**Tuning the mean nearest-neighbour distance of V3Ni (Pm-3n) by share of V replaced by Nb**

At which share of V replaced by Nb does the mean nearest-neighbour distance of V3Ni (Pm-3n) come to 2.3846 Å, within 0.0040 Å? Calculations with PBEsol, run in the unnamed plane-wave code, are used to settle this. Calculations are limited to a fixed set of settings, namely 0, 16.7, 66.7, 83.3 and 100 %.

The first run, at 0 %, gives 2.3726 Å. With the starting setting at the edge of what is available and its result below the target, the search can only proceed in one direction. It moves to 66.7 %, where the calculation returns 2.5045 Å. The target lies between the results at 0 % and 66.7 %, so the next run is at 16.7 %, between the two. It gives 2.3931 Å. No available setting meets the tolerance. The target of 2.3846 Å lies between the results of the neighbouring settings 0 % and 16.7 %, but both miss it by too much. Of the two, 16.7 % comes closest with 2.3931 Å, and linear interpolation places the target at roughly 10 %.